Setting the mean nearest-neighbour distance of ZnCd3Se4 (Pmm2) by varying the share of Se replaced by S

Which share of Se replaced by S gives ZnCd3Se4 (Pmm2) a mean nearest-neighbour distance of 2.55 Å, within 0.01 Å? We address this with PET-OMat-S+D3(BJ) calculations in UPET. Calculations are available only at 0, 25, 50, 75 and 100 %.

At 75 %, the first calculation yields 2.45 Å. The first value is too low. To learn which way to move, we run at 50 %. This gives 2.48 Å.

The direction is correct and the distance is not yet sufficient. A run at 25 % returns 2.50 Å. The change moved toward the target but fell short. The next run goes further, to 0 %. This yields 2.55 Å. The search is complete after four runs, as this result lies within the tolerance.